Which of 15 crystals of space group Pmn2_1 has a minimum direct gap of 0.949 eV, within 0.100 eV? We calculate the minimum direct gap for one candidate at a time, with G0W0@PBE in VASP 6.6.1. We take the structures as relaxed with PBEsol.

The mean atomic mass needs no new calculation. The table shows it for each candidate.

| candidate | mean atomic mass (u) |
|---|---|
| GaHO2 | 25.68 |
| Ga2AsP | 61.34 |
| GaAlP2 | 39.66 |
| SiGe3 | 61.49 |
| GaAlN2 | 31.18 |
| FeAsCl | 55.41 |
| GaInS2 | 62.17 |
| Al2AsP | 39.96 |
| InAlN2 | 42.45 |
| RuSO | 49.71 |
| HgGeSe2 | 107.79 |
| OsSnSe | 129.30 |
| OsTeSe | 132.27 |
| Si3Ge | 39.22 |
| RuTeSe | 102.55 |

For crystals of space group Pmn2_1, earlier results link the two properties: when the mean atomic mass is higher, the minimum direct gap is mostly smaller. We choose candidates with this in mind.

The search begins with RuTeSe, at a minimum direct gap of 1.267 eV. This is too high. So we pick a crystal with a higher mean atomic mass: HgGeSe2, with 107.79 u. It gives 0.857 eV. This is the crystal we are looking for, so the search ends.